The question addressed by these PET-MAD-S 1.6 calculations in UPET 0.3.1 is at which biaxial strain in its plane the film height of PdPtSe2S2 (single layer) equals 5.508 Å, within a tolerance of 0.010 Å. Runs can be performed at -0.8, 0, +0.8 and +1.6 %, and at no settings in between.

A first calculation at 0 % returns 5.596 Å.

The first value lies above the target, but with only one point the direction is unclear. A second run at +1.6 % gives 5.415 Å.

From the last two runs, a linear estimate puts the target at about +0.78 %. The closest setting available is +0.8 %, and there the result is 5.502 Å.

The value is close enough to the target, and the search ends after three runs.